### Search among films with (001) faces for a given electron affinity

13 films with (001) faces. Looking for an electron affinity of 2.4 eV (within 0.2 eV). One calculation per candidate, rSCAN in VASP 6.6.1. Before these runs, all structures were relaxed with r2SCAN.

Each candidate already has a calculated band gap. The values are below.

| candidate | crystal structure | film | band gap (eV) |
|---|---|---|---|
| NaH(001) | rock salt | 12.0 Å | 3.692 |
| KHgSe(001) | C2/m | 21.7 Å | 1.001 |
| BaWO4(001) | I4_1/a | 12.5 Å | 4.985 |
| CsK2I3(001) | – | 12 Å, K at the surface | 4.066 |
| Li4HN(001) | I4_1/a | 4.9 Å | 1.315 |
| CaCl2(001) | Pnnm | 8.2 Å | 5.813 |
| CsRb2I3(001) | – | 12 Å, Rb at the surface | 4.204 |
| SrH2(001) | Pnma | 10.8 Å | 3.445 |
| SnO2(001) | Pbcn | 10.5 Å | 1.090 |
| InCl(001) | Cmcm | 6.7 Å | 2.273 |
| CdCl2(001) | Pnnm | 5.8 Å | 3.047 |
| CsAg2I3(001) | – | 12 Å, Ag at the surface | 1.223 |
| GeO2(001) | P4_12_12 | 10.8 Å | 2.719 |

For films with (001) faces, a larger band gap mostly goes with a smaller electron affinity. That is from earlier results. We use it to pick the next candidate. Started with CaCl2(001). Got 1.7 eV. Too low a result points to a smaller band gap, and BaWO4(001), at 4.985 eV, is calculated next, yielding 2.3 eV. So this crystal meets the target of 2.4 eV. Search finished after two runs.